Which of 17 crystals of space group Im-3m has a density of 8.20 g/cm³, within 0.30 g/cm³? Calculations with PBE in VASP 6.6.1, one candidate at a time, can find out.

Each candidate comes with a known mean atomic mass, shown in the following table.

| candidate | mean atomic mass (u) |
|---|---|
| ZnS3 | 40.39 |
| GaIn3As4 | 89.23 |
| BiSe4 | 104.97 |
| AlPd4 | 90.53 |
| Hf4Ta | 178.98 |
| Si3Ge | 39.22 |
| Si4Sb | 46.82 |
| Al4Co3Ni | 42.93 |
| Co4F | 50.95 |
| HfAl3O4 | 40.43 |
| Zr4B | 75.14 |
| SnP4 | 48.52 |
| BeSe3 | 61.48 |
| AuPd3 | 129.06 |
| Sn4S | 101.38 |
| Ta6Mo | 168.81 |
| Hf3SnS4 | 97.80 |

Among crystals of space group Im-3m, a higher mean atomic mass has mostly gone together with a higher density in earlier results, and that pattern guides the search.

1. First up is Hf3SnS4, with a result of 9.28 g/cm³.
2. Too high, then. Next is Zr4B, whose mean atomic mass of 75.14 u is lower, and it yields 6.06 g/cm³.
3. By a linear estimate from the last two results, the target lies near a mean atomic mass of 90.20 u. The closest remaining candidate is AlPd4, at 90.53 u, which yields 8.33 g/cm³.

This crystal fits, and the search ends here.